## Tuning the lattice parameter a of Sb (Pm-3m) by pressure

Exercise: at which pressure does the lattice parameter a of Sb (Pm-3m) reach 3.0923 Å, within 0.0010 Å? Calculations with PBE in Quantum ESPRESSO answer this. The search is restricted to 0, 0.5, 1 and 1.5 GPa, since no other settings can be run.

The first run, at 0 GPa, gives 3.1116 Å. Because pressure usually shortens the lattice parameters, a result that is too high calls for 0.5 GPa next. It gives 3.1021 Å. By a straight line through the last two runs, the target lies at about 1.02 GPa. Running 1 GPa, the closest available, yields 3.0930 Å. This is within the tolerance, and the search stops here, after three runs.